Question: at which strain along [100] under uniaxial stress does the band gap of KSc2AgO4 (C2/m) reach 2.07 eV, within 0.02 eV? Calculations with PBEsol in Quantum ESPRESSO answer it. Only the settings -3, -1.5, 0, +1.5 and +3 % are available for runs.

At 0 % the first run gives 2.32 eV. This is too high, and one run does not show which way to go. A second run at -1.5 % gives 2.19 eV.

The last two runs give a linear estimate of about -2.9 %. At -3 %, the nearest available setting, the result is 2.06 eV. This lies within the tolerance of the target, so no further run is needed. Total: three runs.

The runs above, listed in the order in which they were carried out:

| strain (%) | band gap (eV) |
|---|---|
| 0 | 2.32 |
| -1.5 | 2.19 |
| -3 | 2.06 |